To determine the number of layers at which BN (Fmm2) attains a band gap of 4.57 eV, within 0.05 eV, a series of LDA calculations was carried out in VASP 6.6.1. Calculations are available only at 1, 2, 3 and 4 layers, so the search is confined to these settings.

The value obtained at 4 layers, the starting point, is 3.51 eV.

With the first run placed at one end of the range of settings and its result too low, the remaining candidates all lay on one side, and the following run, at 3 layers, gave 3.65 eV.

The last step went in the right direction but not far enough, so the next calculation is made further on, at 2 layers. It gives 3.94 eV.

The previous step fell short of the target, so the setting was taken further, to 1 layer, where the value is 4.60 eV.

That result falls within the tolerance, which brought the search to an end.